Required volume per atom for a given pressure of MgSe (rock salt)

I need the volume per atom at which MgSe (rock salt) has a pressure of −0.2 GPa, with a tolerance of 0.3 GPa. To find it I ran PBE+D4 calculations in VASP at several settings. My runs are limited to 19.234, 20.165, 20.568 and 20.972 Å³.

At 20.568 Å³ the result is −1.4 GPa. It is known that a smaller volume means a higher pressure. The value I have is too low, so I stepped to 19.234 Å³ on the appropriate side and obtained 3.4 GPa.

A straight line through the last two runs reaches the target at about 20.23 Å³. The nearest available setting is 20.165 Å³, which gives −0.2 GPa. This value is acceptable, and I stopped the search.